### Finding a target minimum direct gap among crystals of three elements

Among 12 crystals of three elements, I searched for the one whose minimum direct gap is 3.766 eV, with a tolerance of 0.100 eV. I calculated the minimum direct gap for each candidate in turn using PBE in Quantum ESPRESSO 7.5.

For each candidate, the mean nearest-neighbour distance is known from earlier calculations, as shown in the following table.

| candidate | mean nearest-neighbour distance (Å) |
|---|---|
| Zr2SnN4 (Imma) | 2.13 |
| TaNb3N4 (Pmm2) | 2.21 |
| HfSiO4 (C2/m) | 1.84 |
| Ti2GeO6 (C2) | 1.78 |
| GaSbN2 (P3m1) | 2.04 |
| Na2CO3 (C2/m) | 1.69 |
| NaNbO3 (P4/mbm) | 2.10 |
| Zr4SeS7 (R3m) | 2.59 |
| LaAlO3 (P6_3/mmc) | 1.98 |
| CsSnBr3 (cubic perovskite) | 3.19 |
| Si4SnC5 (P3m1) | 1.91 |
| TiSi3O8 (C2) | 1.64 |

Earlier results for crystals of three elements show that those with a larger mean nearest-neighbour distance mostly have a smaller minimum direct gap. I used this to guide my choice.

For CsSnBr3, the first candidate, I got a minimum direct gap of 0.669 eV. To bring the result up, I went to TaNb3N4, which has a smaller mean nearest-neighbour distance (2.21 Å). Its result was 0.649 eV. For TaNb3N4, the value went in the wrong direction, which shows that the mean nearest-neighbour distance alone does not decide the result. I kept on with the search. Since the result was below the target, I moved to a smaller mean nearest-neighbour distance and tried TiSi3O8 (1.64 Å), which gave 4.449 eV. Using the last two results for a linear estimate, I expected the target at a mean nearest-neighbour distance of about 1.74 Å. Among the remaining crystals, Ti2GeO6 with 1.78 Å was the nearest, and its result was 3.778 eV. That meets the target of 3.766 eV within the tolerance, so this is the crystal I wanted, found after four runs.